**Finding the share of Ni replaced by Cu that gives Co3Ni5 (P2/m) the wanted Sommerfeld coefficient**

The goal is a Sommerfeld coefficient of 16.1 mJ/(K²·mol of atoms) for Co3Ni5 (P2/m), within 0.3 mJ/(K²·mol of atoms). We vary the share of Ni replaced by Cu and calculate each setting with PBEsol+DMFT in w2dynamics. A relaxation with PBEsol provides the crystal structures for these calculations. DMFT describes the paramagnet at 600 K. We pick the answer from 0, 20, 60, 80 and 100 %, because those are the only settings we can run.

Starting at 0 %, we obtain 20.5 mJ/(K²·mol of atoms). Our first run sits at an extreme setting, and its value comes out too high. Only settings on one side remain, so we try 20 % next, which gives 20.4 mJ/(K²·mol of atoms). The last step goes the right way but not far enough, so we continue to 60 %. It gives 18.4 mJ/(K²·mol of atoms). Since the last step helps but is too small, we go on to 100 % and obtain 13.8 mJ/(K²·mol of atoms). From the last two runs, a linear estimate gives about 80 %. The nearest setting we can use is 80 %, and it gives 16.1 mJ/(K²·mol of atoms). With this result inside the tolerance, the search is complete.